Suppose we need an elastic constant C11 of 285 GPa, within 9 GPa, and have 14 crystals that contain cadmium to choose from. Using MACE-MPA-0 in MACE 0.3.16, we calculate the elastic constant C11 of one candidate after another.

From earlier calculations we already know the formation energy for each candidate:

```
candidate    structure  formation energy (eV/atom)
YCd4SbS2O2      P4/mmm                      -0.846
Zn4CdS5          I-4m2                      -0.774
BeCdSn2As4       I-42m                      -0.142
MgAl3GaCdO8        R3m                      -2.629
ZnCd2S3           P3m1                      -0.675
Cd2SiGeO6           R3                      -1.852
Cd7Sn           P4/mmm                       0.025
CaGa2CdPd       P4/nmm                      -0.526
In2CdGeP4        I-42m                      -0.162
CdZnS2            P3m1                      -0.701
Mg4CdO5           R-3m                      -2.466
Zn3Cd2Se4S         R3m                      -0.683
MnCdAsI           P3m1                      -0.122
Mn2GaCdNi4        R-3m                      -0.141
```

In earlier results for crystals that contain cadmium, the elastic constant C11 mostly falls as the formation energy rises, so a higher formation energy points to a lower elastic constant C11. This guides our choice.

We start with Cd7Sn. Its elastic constant C11 comes out as 53 GPa.

Since the value is too low, the next candidate has a lower formation energy: Mg4CdO5 with -2.466 eV/atom, giving 273 GPa.

Draw a straight line through the last two results: it reaches the target at a formation energy of about -2.602 eV/atom. Among those left, MgAl3GaCdO8 with -2.629 eV/atom is nearest. Its result is 285 GPa.

That matches 285 GPa closely enough, and we have found our crystal.